The goal here is to find, among 9 crystals that contain zinc, one with an effective electron mass of 0.26 mₑ, within 0.01 mₑ. Candidates were calculated one after another with PBEsol in SIESTA 5.4.2. The geometries used here come from an earlier relaxation with r2SCAN, not with the method that produced the tabulated values.

Below, each candidate is listed with its band gap as found in earlier calculations.

| candidate | structure | band gap (eV) |
|---|---|---|
| Mg4Zn2CdO7 | C2/m | 1.632 |
| ZnSiO3 | R3c | 3.882 |
| Mg6ZnO7 | R-3m | 3.564 |
| MgZnO2 | P3m1 | 2.357 |
| Zn4HgTe5 | R3m | 0.504 |
| Zn3Cd3Te4Se2 | Pm | 0.417 |
| ZnCd4Se2S3 | R3m | 0.625 |
| Zn8Te7Se | Pmm2 | 1.132 |
| K2Zn6O7 | P4_2/mnm | 0.807 |

Among crystals that contain zinc, a larger band gap has mostly gone with a larger effective electron mass in earlier results, and the search uses this.

The first candidate is Zn8Te7Se, whose effective electron mass comes out at 0.09 mₑ. Below the target, so the search turns to a larger band gap. For MgZnO2, with a band gap of 2.357 eV, the result is 0.28 mₑ. The result lies above the target. We therefore moved to a smaller band gap and tried Mg4Zn2CdO7 (1.632 eV), which gives 0.26 mₑ. The search is finished: this is the crystal that was sought, found after three runs.